At which biaxial strain in the (110) plane does the mean nearest-neighbour distance of Al (fcc) reach 2.753 Å, within 0.005 Å? This is answered with SevenNet-0 calculations in SevenNet. Runs are available only at -3.6, -2.4, -1.2 and 0 %.

At 0 % the result is 2.855 Å. The value is too high. Since stretching a crystal usually moves its atoms apart, the next setting is −2.4 %, which gives 2.787 Å. By a linear estimate the target lies at about −3.6 %. The next run is at the nearest available setting, −3.6 %: 2.752 Å. The target is 2.753 Å, and this result is within tolerance. The search ends after three runs.